This study searches among 13 crystals of space group Cmmm that contain oxygen for one with a volume per atom of 10.82 Å³, to within 0.20 Å³, calculating candidates one by one with PET-OMAD-S in UPET 0.3.1. The mean atomic mass of each candidate is known beforehand and appears in the table below.

| candidate | mean atomic mass (u) |
|---|---|
| TiSO | 31.98 |
| TiSi3O8 | 21.68 |
| SnSiO4 | 35.13 |
| La4NiO8 | 57.10 |
| V4C3O | 31.98 |
| WMo2O9 | 43.31 |
| Ti4C3O | 30.44 |
| TaNbW2O8 | 64.13 |
| GeSn3O8 | 46.40 |
| Ta3WO8 | 71.22 |
| TaSbO5 | 54.67 |
| GeSnO4 | 42.56 |
| NbWO4 | 56.79 |

Previous work on crystals of space group Cmmm that contain oxygen indicates that a higher mean atomic mass usually accompanies a larger volume per atom. This relation helps decide which candidate to try next. The first calculation, for GeSn3O8, yields a volume per atom of 11.46 Å³. To bring the value down toward the target, we move to a lower mean atomic mass with WMo2O9, whose mean atomic mass is 43.31 u. Its result is 14.96 Å³. The result for WMo2O9 went in the opposite direction to what the rule of thumb suggests, so the mean atomic mass is not the whole story. We go on with the search. To bring the value down toward the target, we move to a lower mean atomic mass with TiSi3O8, whose mean atomic mass is 21.68 u. Its result is 8.47 Å³. A straight line through the last two results puts the target at a mean atomic mass of about 29.51 u. Of the crystals left, Ti4C3O comes nearest (30.44 u), and it gives 9.77 Å³. Joining the last two results with a straight line points to a mean atomic mass of about 37.52 u. Among those still untried, SnSiO4 (35.13 u) is nearest, and its result is 9.93 Å³. Since the last result is too low, GeSnO4 is chosen next for its higher mean atomic mass of 42.56 u. The calculation gives 10.77 Å³. GeSnO4 meets the target of 10.82 Å³ with 10.77 Å³, after six runs.